Task: find the pressure that brings the maximum atomic spin moment of MnHO2 (P2_1/c) to 3.86 μB (tolerance 0.01 μB). Method: PBE+U, program: SIESTA 5.4.2. The set of settings for which results can be obtained is limited to 0, 4, 8 and 16 GPa.

A first calculation at 16 GPa returns 3.77 μB. The first run, made at the end of the available range, gave too low a value. This leaves the settings on one side only. Of these, 4 GPa is next, and it yields 3.84 μB. From the last two runs, a straight line puts the target near 0.6 GPa. Taking the closest setting, 0 GPa, gives 3.86 μB. The deviation from the target 3.86 μB is within the tolerance. The search ends here.

The complete sequence of runs is given in the following table.

| pressure (GPa) | max. spin moment of an atom (μB) |
|---|---|
| 16 | 3.77 |
| 4 | 3.84 |
| 0 | 3.86 |